At which biaxial strain in the (111) plane does the phonon-limited electron mobility at 300 K in the strained plane of ZnO (zinc blende) reach 332.9 cm²/(V s), to within 3.0 cm²/(V s)? Calculations with PBEsol in Quantum ESPRESSO 7.5 answer the question. Mobilities combine HSE06 bands (VASP) with GGA electron–phonon couplings (Quantum ESPRESSO). The available runs cover 0, +1, +2 and +3 % and nothing in between.

A first run at 0 % returns 309.0 cm²/(V s). With the first run at an extreme setting already falling short, the search can move in one direction only. It continues with +1 % and obtains 334.2 cm²/(V s). The value meets the target of 332.9 cm²/(V s) within the tolerance. The search is complete after two runs. Between the runs, interpolation puts the exact value of 332.9 cm²/(V s) at about +0.95 %.